We search 15 films that contain selenium for an ionisation energy of 5.448 eV within 0.060 eV, running revPBE in GPAW on one candidate after another. We relax all structures with PBE before these calculations. The following table gives the band gap of the candidates, taken from earlier calculations.

| candidate | crystal structure | film | band gap (eV) |
|---|---|---|---|
| Cd2SeS(11-20) | R-3m | 7.9 Å | 0.33 |
| Y2Al2SeO5(11-20) | – | 11 Å, Se at the surface | 2.84 |
| Bi2SeO2(101) | I4/mmm | 11.2 Å | 1.36 |
| SnPb4Te4Se(100) | Imm2 | 4.6 Å | 1.05 |
| Hg5Te3Se2(100) | C2 | 15.4 Å | 0.50 |
| Hg2TeSe(11-20) | P3m1 | 9.1 Å | 0.82 |
| Pb5Te2Se3(100) | C2/m | 6.5 Å | 0.37 |
| GaPSe4(100) | I-4 | 9.0 Å | 1.26 |
| MgCd2Se3(10-10) | P6_3mc | 11.3 Å | 1.54 |
| Zn3CdSe2S2(11-20) | P3m1 | 4.0 Å | 2.78 |
| Sb4Te5Se(010) | C2/m | 4.2 Å | 1.44 |
| MgPbSeS(11-20) | R3m | 8.1 Å | 2.00 |
| SnSe2(001) | Fd-3m | 11.1 Å | 0.32 |
| CdSe(110) | zinc blende | 6.6 Å | 1.53 |
| ZnCdSeS(11-20) | P3m1 | 8.2 Å | 1.99 |

Among films that contain selenium, those with a larger band gap mostly have a higher ionisation energy, according to earlier results. We use this to choose the next candidate. We start with Y2Al2SeO5(11-20), which gives 6.896 eV. That is too high, so the next candidate has a smaller band gap: GaPSe4(100), at 1.26 eV. It gives 5.410 eV. This crystal satisfies the target of 5.448 eV within the tolerance, and the search closes after two runs.